At which strain along [001] under uniaxial stress does the minimum direct gap of LaScPbO4 (I4mm) reach 2.146 eV, within 0.010 eV? I answer this question with calculations using PBEsol in VASP. Calculations are available only at the following settings: -1.5, 0, +1.5 and +3 %.

I started the search at 0 %, where the value comes out as 2.068 eV. The value is below the target, and a single run does not show which way to go. A second calculation at +1.5 % gives 1.981 eV. A straight line through the last two runs reaches the target at about −1.3 %. The nearest available setting is −1.5 %, and there I obtain 2.147 eV. With this result inside the tolerance, no further runs are needed. The search took three runs.